# Locating the biaxial strain in the (10-10) plane at which AlB2AsP2 (P3m1) reached the desired density

For AlB2AsP2 (P3m1), the aim was to find the biaxial strain in the (10-10) plane at which the density came to 3.32 g/cm³, to within 0.01 g/cm³. This was done by calculations with r2SCAN, using the unnamed plane-wave code. Only the settings 0, +1, +2 and +3 % were open to calculation.

The search began at 0 %, where the value came out at 3.41 g/cm³. Because stretching a crystal usually lowers its density, and the value up to this point was too high, +2 % was taken as the next setting. It yielded 3.31 g/cm³.

This lay within the tolerance of the target, and the search ended there after two runs. Exactly 3.32 g/cm³ would have required a setting of about +1.80 %, as interpolated between the runs.